For La3LuO6 (Cm), we search for the share of La replaced by Y that gives a volume per atom of 15.8 Å³ within 0.1 Å³, using MACE-MPA-0 in MACE. For this question, the data set offers runs at 0, 33.3, 66.7 and 100 % and nowhere else.

The search begins at 100 %, which gives 13.6 Å³.

The search opens at the extreme setting, and the result falls short of the target. Settings on one side are all that is left, and the next run, at 66.7 %, yields 14.3 Å³.

We keep the direction and extend the step to 0 %, which returns 15.8 Å³.

With this result inside the tolerance, the search is complete.